### CaF2 (fluorite): reaching a set band gap by adjusting thickness of a film with (111) faces

The aim of this search is the thickness of a film with (111) faces that brings the band gap of CaF2 (fluorite) to 6.837 eV within 0.008 eV. All runs use PBE in FLEUR. All structures were relaxed beforehand with PBEsol, and I kept them fixed for the calculations reported here. I can only run calculations at the following settings: 6.3, 9.4, 12.5 and 15.7 Å.

My first calculation was at 6.3 Å. The result is 6.700 eV.

First run: extreme setting, value too low. Remaining settings lie on one side. Run at 12.5 Å gives 6.838 eV. This meets the target within the tolerance, so I concluded the search after two runs.